Question: at which thickness of a film with (10-10) faces does the ionisation energy of HgTe (wurtzite) reach 5.416 eV, within 0.009 eV? Calculations with HSE06 in VASP answer it. The geometries used here were relaxed with PBEsol beforehand. Calculations can be done at 4, 8, 12 and 16 Å and at no other settings.

Starting at 8 Å gives 5.282 eV. The result is too low. To find the direction, a second run is made at 16 Å, which gives 5.227 eV. The last step went the wrong way, so the next run is on the other side, at 4 Å: 5.414 eV. The result is within tolerance, which ends the search after three runs.